**Adjusting the pressure to reach a required minimum direct gap of Si2N2O (Cmc2_1)**

The aim is to find the pressure that brings the minimum direct gap of Si2N2O (Cmc2_1) to 5.428 eV, with a tolerance of 0.050 eV. Runs were done with revPBE+D3(BJ) in Quantum ESPRESSO. All structures were relaxed with PBE before these calculations were carried out. Apart from 0, 5, 10 and 15 GPa, no settings are accessible to the runs.

The first run, at 0 GPa, gives 5.106 eV. 10 GPa was taken next, giving 5.812 eV. This follows because the first run, made at an extreme setting, was too low, so only settings on one side were left. The linear estimate based on the last two points is about 4.6 GPa. Since 5 GPa is the nearest setting that can be used, it was run next and yields 5.444 eV. The result is close enough to the target of 5.428 eV, and three runs were needed in total.